# Search for the share of Co replaced by Ni that gives CoSi2 (fluorite) the wanted Grüneisen parameter

For CoSi2 (fluorite), the share of Co replaced by Ni was sought at which the calculated Grüneisen parameter equals 1.813 within 0.030. All runs used PET-OMAD-S in UPET. Only the settings 0, 25, 50, 75 and 100 % were accessible in the calculations.

The first run, at 100 %, gives 1.971. The first run was made at one end of the available range, and its result was too high. Only settings on one side of it therefore remain, and the next run uses 75 %, which gives 1.804.

This lies within the tolerance, so the search ends here. To obtain 1.813 exactly, interpolation between the runs suggests a setting of about 76.3 %.